We are looking for a crystal among 9 crystals that contain cobalt whose bulk modulus is 206.43 GPa, give or take 7.00 GPa. Each candidate is calculated separately with r2SCAN+rVV10 in the unnamed plane-wave code. The table below lists the volume per atom of each candidate, taken from earlier calculations.

```
candidate   structure  volume per atom (Å³)
CoCl2            R-3m                20.514
Co3W       Cu3Au type                11.230
MgCoO3            R-3                 9.228
CdCoSe2         P-4m2                23.495
Be3CoO4         I-42m                 7.897
TiCo        CsCl type                13.216
ZnCoTe2         P-4m2                26.214
FeCo        CsCl type                11.312
Ga2CoS4         P-3m1                18.989
```

For crystals that contain cobalt, earlier results suggest that the volume per atom and the bulk modulus move in opposite directions: a larger volume per atom mostly means a lower bulk modulus. The choice of candidate follows this rule. The first candidate is TiCo, and its bulk modulus comes out as 164.76 GPa. Since the result is too low, the next candidate should have a smaller volume per atom. We take Co3W (11.230 Å³) and get 302.83 GPa. Drawing a straight line through the last two points, we expect the target near a volume per atom of 12.617 Å³. We pick FeCo (11.312 Å³), the nearest remaining, and get 203.41 GPa. This is the one we were looking for, found after three runs.